The aim is to find the pressure at which CdS (zinc blende) has a band gap of 2.17 eV, to within 0.01 eV. The runs use HSE06@PBE in GPAW. The crystal structures were relaxed beforehand with PBEsol. Calculations can be done at 0, 2, 4 and 8 GPa and at no other setting.

We start at 0 GPa and get 2.02 eV.

Too low on the first run, at the edge of the range. Only one direction is left to search. With 4 GPa, the result is 2.17 eV.

That is within the tolerance, so the search stops here.